### The in-plane stress of Zr5C2N3 (R-3m) as a function of biaxial strain in the (0001) plane

Calculations with PBEsol in Quantum ESPRESSO are used to answer one question: at which biaxial strain in the (0001) plane does Zr5C2N3 (R-3m) reach an in-plane stress of 15.479 GPa, within 2.000 GPa? Runs can only be made at -3, -1.5, +1.5 and +3 %.

Our first run is at -1.5 %. It yields -8.079 GPa. Here the result is too low. Since more stretching needs more tensile stress, we can tell where to look rather than guess. The next run uses +3 %, and it yields 14.197 GPa. The result lies within the tolerance, so no further runs are needed.